# Finding a target density among crystals of space group Pm-3m

This memo tracks a search through 11 crystals of space group Pm-3m for a density of 6.93 g/cm³, within 0.50 g/cm³. Each candidate is run separately with RPBE in VASP. For reference, the known values of mean atomic mass are:

```
candidate  mean atomic mass (u)
Ru                       101.07
As                        74.92
Ag                       107.87
Ir                       192.22
Te                       127.60
Nb                        92.91
V                         50.94
Ni                        58.69
Au                       196.97
Mg                        24.30
Pt                       195.08
```

Among crystals of space group Pm-3m, those with a higher mean atomic mass mostly have a higher density as well, judging by earlier results. That shapes which candidate we try.

The first candidate is Ru, and its density comes out at 10.41 g/cm³. Since the value is too high, we try Ni, which has a lower mean atomic mass of 58.69 u. Result: 7.49 g/cm³. A linear estimate from the last two points lands at about 50.56 u for mean atomic mass. The closest remaining candidate is V (50.94 u), which gives 5.60 g/cm³. Summary of where the search ended: after three runs, the results and the guiding rule point to a mean atomic mass between 50.94 u and 58.69 u. None of the candidates we have not yet tried sits in that window. For reference, the nearest value we found was 7.49 g/cm³, for Ni.